Goal for CdO (rock salt): find the pressure that gives a maximum zone-centre phonon frequency without LO shift of 255.70 cm⁻¹, to within 3.00 cm⁻¹. Runs are done in Quantum ESPRESSO at the PBEsol level. Calculations are limited to 0, 3, 6 and 12 GPa.

The first setting tried is 12 GPa, which gives 312.37 cm⁻¹. First run used the outermost setting, and the value was too high. That leaves settings on one side only. Next: 6 GPa, which gives 285.76 cm⁻¹. On a linear estimate the target lies at about -0.8 GPa. The closest setting that can be run is 0 GPa: 254.48 cm⁻¹. Target reached, and the search ends after three runs.